Target substitution energy across point defects in crystals that contain nitrogen

One at a time, 12 point defects in crystals that contain nitrogen are calculated with PBE in VASP 6.6.1 until one reaches a substitution energy of 3.55 eV, within 0.20 eV.

The change in volume per atom of every candidate is known from earlier calculations:

\begin{tabular}{lrrr}
\hline
candidate & crystal structure & defect & change in volume (\%) \\
\hline
Na3WN3 & Cc & Cd-doped, cell of 28 atoms & 0.00 \\
HfMoCN & P3m1 & P-doped, cell of 36 atoms & 2.88 \\
Si2Ge3SnN8 & Pm & Al-doped, cell of 28 atoms & 0.50 \\
HfTiBN & R3m & Na-doped, cell of 28 atoms & 0.35 \\
YScN2 & P3m1 & Ca-doped, cell of 36 atoms & 1.54 \\
AlGaIn2N4 & I-4 & Cd-doped, cell of 32 atoms & 2.41 \\
GaInN2 & P3m1 & Sc-doped, cell of 36 atoms & -0.58 \\
Hf3N2 & R-3m & Zr-doped, cell of 35 atoms & 0.23 \\
Si2GeN4 & Cc & Ga-doped, cell of 28 atoms & 0.81 \\
ZrTiN2 & Amm2 & Hf-doped, cell of 24 atoms & 1.40 \\
Sc3InN4 & I4/mmm & Al-doped, cell of 32 atoms & -2.27 \\
CaN2 & I4/mmm & P-doped, cell of 24 atoms & 4.66 \\
\hline
\end{tabular}

In earlier results for point defects in crystals that contain nitrogen, those with a larger change in volume per atom mostly have a higher substitution energy. The choice of candidate follows this trend.

Candidate one is Al-doped Sc3InN4, at −2.54 eV.

The value falls short of the target, which points to a larger change in volume per atom. Cd-doped AlGaIn2N4, with 2.41 %, gives 3.46 eV.

The target is met by Cd-doped AlGaIn2N4, at 3.46 eV, after two runs.